The question is at which strain along [001] under uniaxial stress the density of AgAu2Sn (Amm2) reaches 13.70 g/cm³, within 0.01 g/cm³. Calculations with PBEsol in SIESTA answer it. Calculations are available only at 0, +1.5, +3 and +4.5 %.

We begin with a run at +3 %. This gives 13.76 g/cm³. The current value is too high. From physics, stretching a crystal usually lowers its density. The search therefore moves to +4.5 %. This run gives 13.70 g/cm³. The result falls inside the tolerance. The search is complete.